The question addressed here is which of 12 crystals of three elements has an effective hole mass of 0.493 mₑ, within 0.040 mₑ. The effective hole mass is calculated with r2SCAN in VASP 6.6.1, one candidate at a time. Earlier calculations provide the band gap for each candidate, as given in the following table.

```
candidate  structure  band gap (eV)
Ca2SnO4       I4/mmm            3.7
LiTaSe3          R3c            1.0
SiGe3O8         Cmmm            3.1
Sn2As2O7       Fd-3m            2.7
Al2SbP           R3m            0.8
SrHgO2          Pnma            0.8
BaSrS3        I4_1md            1.8
KNaBr2         P-3m1            4.9
Al3Sb2As        Imm2            1.3
CsBaI3          Pnma            4.2
Mg5CdAs4       P-42m            0.6
Mg2SeS        P4/mmm            2.8
```

For crystals of three elements, earlier results indicate that the effective hole mass is mostly larger where the band gap is larger. The choice of the next candidate follows this.

Starting with Sn2As2O7, the calculation gives an effective hole mass of 2.987 mₑ.

This is too high, so a crystal with a smaller band gap is taken next: Mg5CdAs4, whose band gap is 0.6 eV. It gives 0.468 mₑ.

For Mg5CdAs4, the value of 0.468 mₑ falls within the tolerance, which concludes the search after two runs.